Among 13 crystals of space group P3m1, one with an effective hole mass of 0.257 mₑ, within 0.020 mₑ, is sought. The effective hole mass is obtained with r2SCAN+D3(BJ) in VASP 6.6.1, one candidate per run. Geometries come from a prior relaxation with PBE+D3(BJ). For each candidate, the minimum direct gap from earlier calculations is given below.

```
candidate    minimum direct gap (eV)
GaIn3Se3S                        0.9
CaPb2I6                          2.7
Al4Te2SeS                        1.8
Ga3InSe3S                        1.2
Al3Ga5Se6S2                      1.5
GaInS2                           1.4
Al2Ga5InSe8                      1.3
GaIn3Se2S2                       0.9
Ga4Tl4Se5S3                      0.4
GaIn3Te2Se2                      0.4
Ga2TeSe                          0.7
Al2Ga5InTe8                      1.0
Al2Ga5InS8                       1.8
```

In earlier results for crystals of space group P3m1, the minimum direct gap and the effective hole mass mostly rise together: a larger minimum direct gap comes with a larger effective hole mass. This is used to select candidates.

Starting with Al3Ga5Se6S2, the result is 0.444 mₑ. Above target. Next is GaIn3Se3S, chosen for its smaller minimum direct gap (0.9 eV), with the result 0.251 mₑ. The value falls inside the tolerance. This is the crystal the search was for.